Among 13 crystals of space group Cm that contain selenium, I wanted to find one with a density of 5.113 g/cm³, allowing 0.090 g/cm³. Rather than calculating all of them, I computed the density with PET-OMat-S in UPET 0.3.1 for one candidate after another.

To guide the search, I use the mean atomic mass, which is known for all candidates and given below.

| candidate | mean atomic mass (u) |
|---|---|
| Zn2CdTe2Se | 96.2 |
| ZrSeS | 67.4 |
| Ag2As2Se3S3 | 69.9 |
| ZnBe2CdTe3Se | 82.2 |
| MnCdSe2 | 81.3 |
| MgPb4SeS4 | 106.0 |
| ZnCd5Se5S | 87.9 |
| Zn2CdSe2S | 72.2 |
| GeSnSb2Te4Se | 113.8 |
| ZrSnPb2Se6 | 109.8 |
| VBiSe4 | 96.0 |
| ZnCdHg3Te4Se | 136.9 |
| Li4SiGeSe6 | 50.2 |

Among crystals of space group Cm that contain selenium, a higher mean atomic mass has mostly gone together with a higher density in earlier results, and I let this guide my choice.

The first candidate is Zn2CdTe2Se, with a density of 5.414 g/cm³.

Since the value exceeds the target, the next candidate should have a lower mean atomic mass. I chose ZnCd5Se5S (87.9 u) and obtained 5.182 g/cm³.

With this, I have found the crystal sought. The search took two runs.